For SiGe5N8 (F-43m), the biaxial strain in the (111) plane is sought that gives a mean nearest-neighbour distance of 1.883 Å to within 0.002 Å. Each setting is evaluated with PET-MAD-S 1.6 in UPET. Because the runs were restricted to 0, +1, +2 and +3 %, intermediate settings are not considered here.

At +3 %, the initial calculation yields 1.906 Å.
Given that stretching a crystal usually moves its atoms apart, and that the present value is too high, the setting +2 % follows. Its result is 1.897 Å.
Drawing a straight line through the two most recent results puts the target near +0.4 %. The closest setting that can be used, 0 %, yields 1.877 Å.
A linear estimate based on the last two results gives about +0.6 %. At +1 %, the nearest available setting, the value is 1.887 Å.
The target 1.883 Å falls between the results for 0 % and +1 %, which are adjacent settings. Both miss the tolerance. Closest: +1 %, at 1.887 Å. A straight line between the two results crosses the target near +0.6 %.